### Target volume per atom for IrO2 (rutile): search over biaxial strain in the (001) plane

For IrO2 (rutile), the biaxial strain in the (001) plane giving a volume per atom of 10.404 Å³ within 0.020 Å³ is located by calculations with LDA in SIESTA 5.4.2. Calculations are available only at the following settings: 0, +0.8, +1.6 and +2.4 %.

The first run, at 0 %, gives 10.292 Å³. It is known that stretching a crystal usually gives it more volume. As the value was too low, the search moved to +0.8 %, and the result was 10.401 Å³. The deviation from the target is within the tolerance. The search therefore ends.